Among 11 crystals that contain niobium, we look for one whose density of states near the Fermi level lies within 0.1 states/eV per atom of 1.5 states/eV per atom. The calculations use Elk at the PBE level, one candidate at a time. All structures were first relaxed with r2SCAN and then used unchanged in the calculations. The table below gives the known mean atomic mass of every candidate.

| candidate | mean atomic mass (u) |
|---|---|
| TaNbP2 (P4/mmm) | 84 |
| ZrNbCN (P4/mmm) | 53 |
| Zr2Ti2NbN5 (Immm) | 44 |
| Nb3Sn (Pm-3n) | 99 |
| TiNbCN (P4/mmm) | 42 |
| Nb3Si (Pm-3n) | 77 |
| NbN (WC type) | 53 |
| TaNb3C4 (Pmmm) | 63 |
| Zr3NbN4 (Pm-3m) | 53 |
| TiNbC (R3m) | 51 |
| Nb3Ge (Pm-3n) | 88 |

The search draws on a trend seen in earlier results for crystals that contain niobium, where a higher mean atomic mass mostly comes with a higher density of states near the Fermi level. For the first candidate, TiNbCN, the result is 0.4 states/eV per atom. As the value falls short of the target, a crystal with a higher mean atomic mass is chosen next. This is TaNbP2, at 84 u, and the result is 0.7 states/eV per atom. The last result is short of the target, so the search moves to Nb3Sn, which has a higher mean atomic mass (99 u). It returns 1.5 states/eV per atom. This is the crystal the search was looking for, so it ends here.